Finding the pressure that gives NaLiI6O16 (P-4) a chosen lattice parameter a

The target is a lattice parameter a of 7.49 Å for NaLiI6O16 (P-4), within 0.03 Å, and the variable to adjust is the pressure. Each run was a calculation with PET-OMat-S in UPET. Only a fixed set of settings was available for the calculations, namely 0, 2.5, 5 and 10 GPa, so the answer has to be one of these.

The search began with a run at 5 GPa, giving 7.65 Å. It is known that pressure usually shortens the lattice parameters. As the result up to this point was too high, this pointed towards 10 GPa, which gave 7.47 Å. As this falls within the tolerance, no further runs were needed.